The aim is to identify, among 12 crystals that contain selenium, a crystal whose density is 5.58 g/cm³ within 0.10 g/cm³. Candidates are calculated sequentially with Stillinger-Weber, using LAMMPS. The candidates and their known mean atomic mass are listed below.

| candidate | mean atomic mass (u) |
|---|---|
| Zn3Cd2Se2S3 (R3m) | 67.51 |
| Hg6Te2SeS3 (P3m1) | 136.16 |
| Zn4SeS3 (Cm) | 54.58 |
| Zn4Hg2Te3Se3 (P3m1) | 106.87 |
| Zn6Te2SeS3 (P3m1) | 68.55 |
| ZnHg2SeS2 (I-4m2) | 101.61 |
| Cd3Hg3Te2SeS3 (P31m) | 114.11 |
| Zn7Se2S5 (R3m) | 55.42 |
| Zn4TeSe2S (Cm) | 72.39 |
| Cd6TeSe3S2 (P3m1) | 91.92 |
| Zn4TeSe2S (P3m1) | 72.39 |
| ZnCd3Te2Se2 (Cmm2) | 101.97 |

Within crystals that contain selenium, earlier results associate a higher mean atomic mass mostly with a higher density, which guides the choice.

1. Starting with Zn4TeSe2S (P3m1), the calculated density is 5.08 g/cm³.
2. The result is too low. The next candidate therefore has a higher mean atomic mass: ZnHg2SeS2, at 101.61 u, which gives 7.01 g/cm³.
3. This is above the target, so a crystal with a lower mean atomic mass is taken next: Cd6TeSe3S2, with a mean atomic mass of 91.92 u. It gives 5.52 g/cm³.

This lies within the tolerance, which identifies this crystal as the one sought.